The question for CdO (rock salt) is at which biaxial strain in the (001) plane its strain normal to the plane reaches 1.8 %, within 0.2 %. I am answering it with r2SCAN calculations in VASP. I have set up calculations at -1.6, -0.8, +0.8 and +1.6 % only. Settings between these values are not possible.

At +0.8 % I get -0.8 %. The value so far was too low. Since a crystal that is stretched in a plane usually gets thinner across it, I moved to -0.8 %, on the side this points to, and obtained 0.8 %. Drawing a straight line through the last two results, I estimate the target at roughly -1.80 %. I ran the closest available setting, -1.6 %, and got 1.7 %. With that, the target of 1.8 % is met within the tolerance, after three runs in total.

The following table gathers the runs discussed above, listed in the sequence in which I performed them.

| strain (%) | normal strain (%) |
|---|---|
| 0.8 | -0.8 |
| -0.8 | 0.8 |
| -1.6 | 1.7 |